## A search among crystals of three elements for a given refractive index

This search goes through 14 crystals of three elements to find one with a refractive index of 2.543 within 0.050. The calculations use r2SCAN in the unnamed code, one crystal at a time. Earlier calculations provide the minimum direct gap for every candidate, as summarised below.

| candidate | structure | minimum direct gap (eV) |
|---|---|---|
| TaIrGe | half-Heusler | 1.99 |
| Al5GaAs6 | Pmm2 | 1.78 |
| MgSiAs2 | I-42d | 1.53 |
| Cs2PtBr6 | Fm-3m | 1.63 |
| GeSnSe4 | I-4 | 1.86 |
| Ba2ZrO4 | I4/mmm | 3.77 |
| LiTaO3 | cubic perovskite | 3.65 |
| Cs2ZrCl6 | Fm-3m | 4.11 |
| ScAlO3 | R3c | 5.38 |
| CsCdBr3 | P6_3/mmc | 3.59 |
| MgTiO3 | R-3 | 4.07 |
| SrCaO2 | P4/mmm | 3.86 |
| LiBiO3 | R-3 | 1.95 |
| AlIn3O6 | R3 | 2.54 |

For crystals of three elements, previous results indicate that the refractive index is mostly lower where the minimum direct gap is larger. This trend is used to choose candidates.

The search begins with MgTiO3. Its calculated refractive index is 2.094.

To bring the value up, we go to a smaller minimum direct gap. The candidate CsCdBr3, at 3.59 eV, gives 1.784.

This does not follow the rule of thumb: CsCdBr3 takes the result away from the target. Other factors besides the minimum direct gap play a part, and the search goes on. To bring the value up, we go to a smaller minimum direct gap. The candidate LiBiO3, at 1.95 eV, gives 2.116.

That is below the target, so we choose MgSiAs2, whose minimum direct gap of 1.53 eV is smaller. It gives 2.948.

Following a straight line through the last two results, the target should lie near a minimum direct gap of 1.73 eV. The closest remaining candidate, Al5GaAs6 at 1.78 eV, gives 2.946.

The result lies above the target. We therefore move to a larger minimum direct gap and calculate GeSnSe4 (1.86 eV), which yields 2.531.

This crystal is the one sought, and the search ends with six runs in total.